Using MACE 0.3.16 with MACE-MPA-0, the longitudinal speed of sound is calculated for candidates from 11 crystals of space group P3m1 that contain oxygen, one at a time, until one reaches 4.212 km/s within 0.070 km/s.

The volume per atom of each candidate is known from earlier calculations and is listed below.

| candidate | volume per atom (Å³) |
|---|---|
| Zn2CuO3 | 12.25 |
| Zn3CuO4 | 12.27 |
| LaGdSO2 | 18.64 |
| La5YO9 | 16.09 |
| MgZn4CuO6 | 12.27 |
| MgCd2Co3O6 | 13.67 |
| LaCeO3 | 15.90 |
| YCuTeO | 21.43 |
| LaGdTeO2 | 21.28 |
| MgZn8CdO10 | 12.79 |
| ReWMoO9 | 14.15 |

For crystals of space group P3m1 that contain oxygen, previous results indicate that the longitudinal speed of sound is mostly lower where the volume per atom is larger, and the search makes use of this.

A first calculation, for LaGdSO2, returns 5.228 km/s.

With the value above the target, a candidate with a larger volume per atom is needed, and YCuTeO (21.43 Å³) gives 3.855 km/s.

Drawing a straight line through the two latest results gives a volume per atom of about 20.70 Å³. LaGdTeO2, with 21.28 Å³, is the nearest of those remaining and gives 4.489 km/s.

No crystal meeting the requirement was identified. The results gathered so far, together with the selection rule, indicate a volume per atom in the range 21.28 Å³ to 21.43 Å³. There is no untried candidate in that range. Of the crystals examined, LaGdTeO2 came nearest, at 4.489 km/s.